The task is to find the share of Se replaced by S at which GaAgHg2Se4 (I-42m) has a band gap of 0.16 eV, within 0.02 eV. The calculations are carried out with r2SCAN in VASP. Calculations can only be run at the following settings: 25, 50, 75 and 100 %.

The first calculation is made at 75 % and gives 0.42 eV.

The result is above the target. To find which way to go, we make a second run at 50 %, which gives 0.30 eV.

From a straight line through the two most recent points, the target lies near 21 %. At 25 %, the nearest available setting, the result is 0.17 eV.

That is within the tolerance, so the search finishes after three runs.